# Pressure as a handle on the Fermi velocity of ScAg (CsCl type)

Using r2SCAN in the unnamed code, we vary the pressure for ScAg (CsCl type) until its Fermi velocity comes to 5.270 ×10⁵ m/s, within 0.006 ×10⁵ m/s. We can run the calculations at 0, 2.5, 5, 7.5 and 10 GPa, and at no other settings.

Starting at 10 GPa, we get 5.393 ×10⁵ m/s. Starting from an extreme setting gave a value that is too high. That leaves settings on one side only, and the next run, with 7.5 GPa, gives 5.383 ×10⁵ m/s. The step helped but did not go far enough. At 5 GPa, further along, the result is 5.360 ×10⁵ m/s. That moved toward the target but not far enough. The next run, at 0 GPa, gives 5.266 ×10⁵ m/s. That is within the tolerance, which ends the search after four runs.